**A target density among crystals that contain lithium**

Which of 15 crystals that contain lithium reaches a density of 10.97 g/cm³, within 0.40 g/cm³? We answer by computing candidates in turn with PET-OMat-S in UPET.

For guidance, the known mean atomic mass of each candidate appears below.

| candidate | structure | mean atomic mass (u) |
|---|---|---|
| LiBeSb | P6_3mc | 46 |
| Li3Nb2Ir3B | R3m | 88 |
| Li5HfP3 | C2/c | 34 |
| LiZrPt6 | P4/mmm | 159 |
| CaLi2 | cubic Laves | 18 |
| LiCuHgI4 | P222 | 111 |
| LiHgSnSb2 | P-4m2 | 114 |
| Li4BN2Cl | P4/mmm | 13 |
| NaLiTa3MnO8 | R3m | 54 |
| Li6AsN | P-6m2 | 16 |
| LiGe | I4_1/amd | 40 |
| Na2Li2SeS3 | P3m1 | 29 |
| Li5AsO | F-43m | 18 |
| Li2AuAsS4 | P-42m | 52 |
| Li6LaSc | R-3m | 28 |

The choice of candidates follows a trend in earlier results for crystals that contain lithium. There, a higher mean atomic mass mostly comes with a higher density. The search begins with LiZrPt6. Its density is 16.91 g/cm³. The value lies above the target, so we move to a lower mean atomic mass. Li3Nb2Ir3B has 88 u and gives 11.06 g/cm³. This lies within the tolerance, so this crystal is the one looked for.